The target is an elastic constant C11 of 882.99 GPa for BN (zinc blende), with a tolerance of 4.00 GPa. The setting varied is the pressure. Each run uses PBEsol in VASP 6.6.1. Calculations are available only at 0, 5, 10 and 20 GPa.

The search starts at 0 GPa. The result is 792.86 GPa.

A value that is too low came from the first run. That run used a setting at the end of the range. The remaining candidates all lie on one side. 5 GPa comes next. The result is 815.69 GPa.

The straight line through the last two points gives 19.7 GPa. The nearest possible setting is 20 GPa. There the value is 881.62 GPa.

The result matches the target of 882.99 GPa within the tolerance. No further run is needed.